For Si5C (I-4m2), I'm looking for the strain along [001] under uniaxial stress that gives a uniaxial stress of −2.89 GPa ± 0.30 GPa, using PET-MAD-S 1.6 in UPET 0.3.1. The runs are limited to the following settings: -2, -1, +1 and +2 %.

Starting point +1 %, result 1.66 GPa.

More stretching needs more tensile stress. Given that the value is too high, −1 % is the sensible next setting, and it gives −1.44 GPa.

A linear estimate gives about −1.9 %. The closest available setting is −2 %, with −2.94 GPa.

This one is inside the tolerance, and the search ends with three runs.